I searched 10 phosphorus-doped crystals for a substitution energy of 2.2 eV, allowing 0.1 eV either way, calculating one candidate at a time with PBE+D3(BJ) in GPAW.

The table below lists the distance to the site's neighbours of each candidate, taken from earlier calculations.

| candidate | crystal structure | defect | mean distance to neighbours (Å) |
|---|---|---|---|
| WMoSe2S2 | P3m1 | P-doped, cell of 36 atoms | 2.4041 |
| WSe2 | P6_3/mmc | P-doped, cell of 24 atoms | 2.4125 |
| ZrTiTe2Se2 | Pm | P-doped, cell of 24 atoms | 2.4472 |
| Hf4TeSe6S | Pm | P-doped, cell of 24 atoms | 2.5426 |
| HfSeS | P3m1 | P-doped, cell of 27 atoms | 2.5452 |
| VMoS4 | P-6m2 | P-doped, cell of 24 atoms | 2.4186 |
| W2Se3S | P3m1 | P-doped, cell of 24 atoms | 2.4215 |
| TaMoSeS3 | P3m1 | P-doped, cell of 24 atoms | 2.4588 |
| Mo2TeSe2S | P3m1 | P-doped, cell of 24 atoms | 2.4497 |
| HfSe2 | CdI2 type | P-doped, −0.75% biaxial strain in the (0001) plane, cell of 27 atoms | 2.5351 |

In my earlier results for phosphorus-doped crystals, those with a larger distance to the site's neighbours mostly also have a higher substitution energy. I used this to guide the choice, but only within phosphorus-doped crystals.

I started with P-doped WSe2, whose substitution energy came out as 1.1 eV.

That is too low, so I moved to a crystal with a larger distance to the site's neighbours: P-doped HfSe2, at 2.5351 Å. It gave 1.8 eV.

The result was below the target, so the next run was P-doped HfSeS, with its larger distance to the site's neighbours of 2.5452 Å. It gave 2.1 eV.

The value is close enough to 2.2 eV, so this crystal is the one I wanted, found after three runs.